# Selecting one of the crystals of space group P3m1 by its shear modulus

The aim is to find, among 10 crystals of space group P3m1, one with a shear modulus of 51 GPa ± 1 GPa. Candidates are calculated one by one with EAM in LAMMPS.

For each candidate, the mean nearest-neighbour distance from earlier calculations is shown in the table.

| candidate | mean nearest-neighbour distance (Å) |
|---|---|
| Ti2CuAg | 2.7728 |
| Fe3CoNiPt | 2.4238 |
| CoNi2Cu2Pt | 2.5127 |
| CuAgPt | 2.6551 |
| Co2Ni2CuPd | 2.5103 |
| TiTaMo | 2.7675 |
| CoCu2Ag | 2.5708 |
| Co5CuPt2 | 2.5270 |
| Ti2Cu3Ag | 2.6755 |
| Co5Ni4Ag | 2.5001 |

For crystals of space group P3m1, a larger mean nearest-neighbour distance mostly goes with a lower shear modulus. The choice of candidate follows this. First candidate: Co5Ni4Ag. Result: 57 GPa. To bring the value down, a crystal with a larger mean nearest-neighbour distance is chosen. This is Co5CuPt2 (2.5270 Å), which gives 52 GPa. This crystal is the one that was looked for.